### Selection of crystals that contain sulfur by Young's modulus

This entry searches 13 crystals that contain sulfur for a Young's modulus of 36.82 GPa, within 1.00 GPa. Each candidate is calculated in turn with MACE-MPA-0 in MACE.

The table lists the volume per atom of each candidate, taken from earlier calculations.

| candidate | structure | volume per atom (Å³) |
|---|---|---|
| Mg2AlAgS4 | I-42m | 22.4 |
| Cd6TeSe4S | Cm | 30.6 |
| MgS | wurtzite | 23.2 |
| Sn2Pb3Se4S | R3m | 28.6 |
| Mg4HgSe2S3 | R3m | 25.6 |
| MgHgS2 | Cm | 25.1 |
| Li2ScAsS4 | C2/m | 18.1 |
| SnPbTeS | Pm | 32.5 |
| MgSnPbS3 | P3m1 | 23.4 |
| Zn3Cd2Se2S3 | R3m | 24.0 |
| CsErSe3S | Aem2 | 28.8 |
| Mg3Zn3TeSe3S2 | Pm | 25.2 |
| HfS2O6 | Pa-3 | 16.6 |

Earlier results for crystals that contain sulfur show that a larger volume per atom mostly goes with a lower Young's modulus. This guides the choice of candidates.

The search starts with HfS2O6. The result is 50.99 GPa. Above the target. The search turns to Mg2AlAgS4, whose volume per atom is 22.4 Å³, a larger value. Its result is 49.96 GPa. This is too high. A crystal with a larger volume per atom is next: Mg4HgSe2S3, with 25.6 Å³. It gives 41.97 GPa. The last two points, joined by a straight line, reach the target near a volume per atom of 27.7 Å³. Sn2Pb3Se4S is the nearest candidate left (28.6 Å³). It gives 53.76 GPa. The result for Sn2Pb3Se4S moved away from the target, against the rule of thumb. The volume per atom is not all that counts. Since the result exceeds the target, the next candidate is SnPbTeS, with a larger volume per atom of 32.5 Å³. Its result is 29.17 GPa. Linear estimate from the last two results: volume per atom of about 31.3 Å³. Nearest remaining candidate: Cd6TeSe4S, at 30.6 Å³. Result: 36.55 GPa. That is close enough to 36.82 GPa. This crystal is the one looked for.